Matching a target band gap within crystals of space group R3m

We are looking for a crystal among 12 crystals of space group R3m with a band gap of 0.48 eV, give or take 0.10 eV. Each candidate is calculated in turn with PBE in CP2K. We relaxed the structures with PBEsol first and then ran the calculations on them. For each candidate the mean atomic mass is already available:

| candidate | mean atomic mass (u) |
|---|---|
| CsLiTaNbO6 | 50.97 |
| GaAlP2 | 39.66 |
| GaIn6P7 | 69.68 |
| Si2GeN4 | 26.40 |
| ScAlIn2N4 | 44.70 |
| Ga4In3As7 | 81.99 |
| AlFeAs2O6 | 32.87 |
| AlBP2 | 24.93 |
| Si6GeC7 | 23.23 |
| Al3Ga2P5 | 37.53 |
| BaSrHf2Pt4Bi4 | 183.18 |
| CuGeTeS | 73.96 |

Earlier results for crystals of space group R3m show that those with a higher mean atomic mass mostly have a smaller band gap. We use that to pick the next candidate.

We start with ScAlIn2N4, which gives 1.59 eV.

The result is above the target, so we move to a higher mean atomic mass and try Ga4In3As7, at 81.99 u. It gives 0.00 eV.

Drawing a straight line through the last two points, the target should be near a mean atomic mass of 70.73 u. We take GaIn6P7 (69.68 u), the nearest one left, and get 0.51 eV.

This crystal meets the target of 0.48 eV within the tolerance, and the search ends.